Here we search for the biaxial strain in the (0001) plane that gives Ga4Te2SeS (P3m1) a strain normal to the plane of 1.1 %, to within 0.2 %. The calculations are done with PBE+D3(BJ), using GPAW 26.7.0. It helps to know from the start that runs are possible only at -2.4, -1.2, +1.2 and +2.4 % and at no setting in between.

We begin at −2.4 %. This first run gives 1.8 %. The value so far is too high. We know that a crystal that is stretched in a plane usually gets thinner across it, so the next setting should lie on the side this points to. We try −1.2 %, which gives 1.0 %. We have reached 1.1 % within the tolerance, and the search ends here. If we want exactly 1.1 %, interpolating between the runs gives a setting of about −1.35 %.